For In2AsN (R3m), we search for the biaxial strain in the (0001) plane that brings the density to 6.000 g/cm³, accepting any result within 0.010 g/cm³. All runs use PET-OMat-S in UPET. Runs are available at -3, -2, -1 and 0 % and at no other settings.

We begin at 0 % and obtain 5.928 g/cm³. The value obtained so far is too low. Since stretching a crystal usually lowers its density, the next run uses −1 %, which gives 6.005 g/cm³. This is within the tolerance, so the search is complete. An interpolation between the runs suggests that the value would be exactly 6.000 g/cm³ at about −0.94 %.